The aim was to find the biaxial strain in the (0001) plane at which AlCuO2 (R-3m) has a volume per atom of 10.02 Å³, to within 0.01 Å³, using rigid-ion Morse calculations in LAMMPS. The available runs are restricted to -0.5, 0, +0.5 and +1 %, and intermediate settings were not computed.

At 0 %, the starting point, the result is 9.84 Å³. Given that stretching a crystal usually gives it more volume, a value that is too low points toward +0.5 %, and the run there gave 9.93 Å³. A linear estimate from the last two runs points to about +1.00 %. We used +1 %, as near to this as possible, and found 10.02 Å³. This is within the tolerance, which ends the search after three runs.